Which biaxial strain in the (001) plane brings the volume per atom of TiSi (Cmmm) to 15.14 Å³, within 0.04 Å³? PBE calculations in VASP are made at several settings to find out. The available settings are limited to 0, +1.5, +3 and +4.5 %.

The search starts at 0 %, which gives 14.60 Å³.

So far the value was too low. The next setting, +3 %, lies on the side indicated by the fact that stretching a crystal usually gives it more volume. Its result was 15.13 Å³.

The value is close enough to the target, so no further run is needed. The search took two runs.